Screening films with (100) faces for a target minimum direct gap

We search 9 films with (100) faces for one with a minimum direct gap of 2.3 eV to within 0.1 eV, computing each candidate in turn with PBEsol in Quantum ESPRESSO. Earlier calculations give the mean nearest-neighbour distance of each candidate:

```json
[
  {"candidate": "Ba2CaB2O6(100)", "crystal structure": "C2/m", "film": "8.4 Å", "mean nearest-neighbour distance (Å)": 1.70},
  {"candidate": "AlPS4(100)", "crystal structure": "I-4", "film": "11.1 Å", "mean nearest-neighbour distance (Å)": 2.08},
  {"candidate": "YTeF(100)", "crystal structure": "P4/nmm", "film": "12.2 Å", "mean nearest-neighbour distance (Å)": 2.52},
  {"candidate": "SiGeN2O(100)", "crystal structure": "P2_1", "film": "9.6 Å", "mean nearest-neighbour distance (Å)": 1.68},
  {"candidate": "Cd5Te4Se(100)", "crystal structure": "I-4m2", "film": "9.1 Å", "mean nearest-neighbour distance (Å)": 2.72},
  {"candidate": "CsNa3O2(100)", "crystal structure": "C2/m", "film": "20.1 Å", "mean nearest-neighbour distance (Å)": 2.37},
  {"candidate": "Ga2PN(100)", "crystal structure": "Pmn2_1", "film": "3.5 Å", "mean nearest-neighbour distance (Å)": 1.95},
  {"candidate": "ZrO2(100)", "crystal structure": "P4_2/nmc", "film": "5.4 Å", "mean nearest-neighbour distance (Å)": 2.06},
  {"candidate": "CdAg2SiTe4(100)", "crystal structure": "I-42m", "film": "6.3 Å", "mean nearest-neighbour distance (Å)": 2.61}
]
```

Among films with (100) faces, previous calculations indicate that those with a larger mean nearest-neighbour distance tend to have a smaller minimum direct gap. The search uses this trend.

We start with CsNa3O2(100), which gives 1.3 eV.

The result falls short of the target. We turn to Ga2PN(100), whose mean nearest-neighbour distance is smaller at 1.95 Å, and obtain 2.7 eV.

The last two results, joined by a straight line, point to a mean nearest-neighbour distance of roughly 2.07 Å. ZrO2(100), with 2.06 Å, is nearest among those left and returns 2.6 eV.

The value is too high. Next comes AlPS4(100), with a larger mean nearest-neighbour distance of 2.08 Å, giving 2.0 eV.

Within the candidate set, the search yields no hit. The expected mean nearest-neighbour distance of the wanted crystal, inferred from the results and the guiding rule, lies between 2.06 Å and 2.08 Å. No untried candidate falls in this range. The closest computed value is 2.0 eV, for AlPS4(100).